Our goal here is a density of 5.77 g/cm³ for Cu2ZnSnSe4 (I-42m), within 0.01 g/cm³. We vary the biaxial strain in the (110) plane and calculate each setting with LDA in VASP 6.6.1. The runs are limited to -2, -1, 0, +1 and +2 %, and nothing in between.

We start at +1 % and get 5.84 g/cm³.

Right now we are too high. Here the physics helps: stretching a crystal usually lowers its density. That points us to +2 %, which gives 5.77 g/cm³.

Close enough: the result sits within the tolerance, so the search ends here.